I searched 16 crystals that contain tin for a volume per atom of 10.72 Å³, allowing 0.90 Å³ either way, calculating one candidate at a time with PBEsol in GPAW. Each candidate is listed below with its mean atomic mass, known in advance.

```
candidate,mean atomic mass (u)
GeSn5 (P3m1),111
SnSb (zinc blende),120
LiMgSn (P6_3/mmc),50
Si12SnC3 (P3m1),31
SrZr2SnO6 (P4/mmm),48
Sn3SeS2 (C2/m),83
Si4Ge4Sn3Pb (Cm),81
SnSiO4 (Pmn2_1),35
Si4Sn3C (Pm),60
CdCoSn2O6 (R3),50
SiGeSn (Cm),73
CuAu2Sn (P-6m2),144
Ge3SnSe4 (Cm),82
HfWGeSnO8 (Imm2),57
Li2CdSn (P-6m2),61
HfTiSiSnO8 (Pmmm),42
```

Earlier results show that, among crystals that contain tin, a higher mean atomic mass mostly goes with a larger volume per atom. This guided which candidate I tried next. I started with SrZr2SnO6, whose volume per atom came out as 14.01 Å³. To bring the value down, I turned to a crystal with a lower mean atomic mass. That was SnSiO4, at 35 u, which gave 9.96 Å³. That matches the target of 10.72 Å³ within the tolerance, which makes this crystal the one sought. The search took two runs.